At which share of Pd replaced by Ru does the volume per atom of Pd (fcc) reach 14.35 Å³, within 0.07 Å³? We answer this with PET-OMAD-S calculations in UPET 0.3.1. The available settings are 0, 25, 50, 75 and 100 %. Runs at any other setting are not possible.

Our first calculation is at 0 %. It yields 14.54 Å³. We started at an extreme setting. The value there is too high. This leaves settings on one side only. Next comes 25 %, with a result of 14.18 Å³. No setting meets the target. The target of 14.35 Å³ lies between the results for 0 % and 25 %, which are neighbours. Neither result is within the tolerance. The closest is 25 %, with 14.18 Å³. A straight line between the two results reaches 14.35 Å³ at about 13 %.